Among 17 films that contain barium, which reaches a density of states near the Fermi level of 1.317 states/eV per atom to within 0.030 states/eV per atom? Unnamed-code calculations with r2SCAN, one candidate at a time, will tell.

For every candidate, the mean nearest-neighbour distance is already available from previous calculations and is listed below.

| candidate | crystal structure | film | mean nearest-neighbour distance (Å) |
|---|---|---|---|
| Ba2LuCu3O6(101) | P4/mmm | 10.9 Å | 2.0267 |
| BaCuAgGe2(100) | – | 9 Å, Cu at the surface | 2.6670 |
| BaMo3Te3(0001) | P6_3/m | 6.8 Å | 2.7876 |
| Ba2Cu3O5(100) | Cmmm | 4.0 Å | 2.0065 |
| BaSi(100) | Cmcm | 7.4 Å | 2.9189 |
| Ba3IrSeO5(010) | – | 12 Å, Se at the surface | 2.1909 |
| BaHfAs2(11-20) | R-3m | 6.0 Å | 2.7885 |
| Ba5LaAl4Si4(010) | – | 10 Å, La at the surface | 2.8620 |
| Ba2MoO4(001) | I4/mmm | 20.2 Å | 2.2342 |
| BaCu4As2(10-10) | R-3m | 4.8 Å | 2.4881 |
| BaCa5(010) | C2/m | 12.0 Å | 3.9592 |
| Ba2YCu3O6(101) | P4/mmm | 3.7 Å | 2.0009 |
| Ba2FeBiO6(110) | Fm-3m | 11.7 Å | 2.0614 |
| Ba2CuO3(100) | Immm | 7.5 Å | 2.1176 |
| BaCu(10-10) | P6_3/mmc | 7.7 Å | 2.8019 |
| BaPdAs(11-20) | P-6m2 | 10.8 Å | 2.7503 |
| BaAg2Ge2(100) | I4/mmm | 4.6 Å | 2.6950 |

The mean nearest-neighbour distance serves as a guide here, since earlier results for films that contain barium show that a larger mean nearest-neighbour distance mostly comes with a higher density of states near the Fermi level.

We start with Ba2LuCu3O6(101) and obtain 0.320 states/eV per atom. The result is below the target. We move to a larger mean nearest-neighbour distance and take BaSi(100) (2.9189 Å), which gives 0.751 states/eV per atom. Below the target. Next is BaCa5(010), whose mean nearest-neighbour distance is larger at 3.9592 Å, with a result of 1.334 states/eV per atom. It meets the target 1.317 states/eV per atom, and the search ends with this crystal.